We seek the biaxial strain in the (11-20) plane at which the mean nearest-neighbour distance of AlGaIn2O6 (P-6m2) reaches 1.937 Å within 0.002 Å, using calculations with PBEsol in ABINIT 10.8.3. Calculations are available only at -2, -1, 0, +1 and +2 %.

The calculation at 0 % comes first and gives 1.962 Å.

The value so far is too high. Since stretching a crystal usually moves its atoms apart, the next setting is -1 %, which gives 1.950 Å.

A straight line through the last two runs reaches the target at about -2.1 %. The nearest available setting, -2 %, gives 1.938 Å.

This lies within tolerance, so the search stops after three runs.